### Density of Co2Ge (P6_3/mmc) tuned by pressure

Task: find the pressure at which the density of Co2Ge (P6_3/mmc) reached 9.706 g/cm³, within 0.040 g/cm³. Calculations were run with PBEsol in VASP. Only the settings 0, 5, 10 and 20 GPa were available for runs.

First run at 0 GPa: 9.506 g/cm³.

The value so far was too low. Since pressure raises the density, the next run used 5 GPa, on the side this pointed to, and gave 9.705 g/cm³.

This result was close enough to the target of 9.706 g/cm³, within the tolerance, and the search was finished.